A screen of crystals that contain tin by elastic constant C11

This page records a search among 10 crystals that contain tin for an elastic constant C11 of 180 GPa (tolerance 2 GPa). Each candidate was calculated individually with PET-OMAD-S as implemented in UPET 0.3.1.

The table below gives, for each candidate, the volume per atom obtained in earlier calculations.

```
candidate    structure  volume per atom (Å³)
Cd2SnPb2Se5        R3m                  25.4
SiSn             P-6m2                  26.9
CaSnBi2         P4/mmm                  28.5
SnPbTe2           R-3m                  32.2
CuAu2Sn3         P-3m1                  21.0
Si2SnPbC2         P3m1                  17.3
Cd2SnS3         I4/mmm                  20.9
Ge3Sn            P-4m2                  25.6
MoSnSe4            I-4                  29.9
ZnSnP2           I-42d                  22.3
```

For crystals that contain tin, earlier results indicate that the elastic constant C11 is mostly lower where the volume per atom is larger. The choice of candidates follows this tendency.

Starting with Cd2SnS3, the result is 104 GPa. The value lies below the target. Si2SnPbC2, whose volume per atom is smaller at 17.3 Å³, is therefore calculated next and gives 179 GPa. This is the crystal that was looked for, and the search concludes after two runs.